Calculations with PBEsol+D3(BJ) in VASP 6.6.1 are used to search 10 crystals of three elements for one whose band gap comes to 0.42 eV, allowing a deviation of 0.10 eV, with one candidate calculated at a time.

For each of the candidates, the formation energy is known from previous calculations, as summarised in the table that follows.

```
candidate	formation energy (eV/atom)
NaHS (P2_1/m)	-0.796
SiGe2C3 (P3m1)	0.164
LiBeAs (P4/nmm)	-0.504
Hg3PbTe4 (P-43m)	0.009
Al4SbAs3 (P-43m)	-0.251
SrSnO3 (cubic perovskite)	-2.447
GaAlN2 (Pmn2_1)	-1.135
InBP2 (P-4m2)	0.065
In4As3P (Amm2)	-0.125
SiSnPb8 (Cm)	0.432
```

Previous results for crystals of three elements suggest an opposing trend: where the formation energy is higher, the band gap is mostly smaller, and the search draws on this.

For the first candidate, In4As3P, the result is 0.00 eV.

The result lies below the target, so the next candidate should have a lower formation energy. This is LiBeAs, whose formation energy is -0.504 eV/atom, and it yields 0.91 eV.

Drawing a straight line through the two most recent results places the target near a formation energy of -0.300 eV/atom, so Al4SbAs3, the closest of those left at -0.251 eV/atom, is calculated next and yields 0.61 eV.

After three runs, the search ends without a match. Taken together with the rule that guided the selection, the results so far place the wanted crystal at a formation energy between -0.251 eV/atom and -0.125 eV/atom, yet none of the candidates still untried falls within that interval. The closest result obtained was that of Al4SbAs3, at 0.61 eV.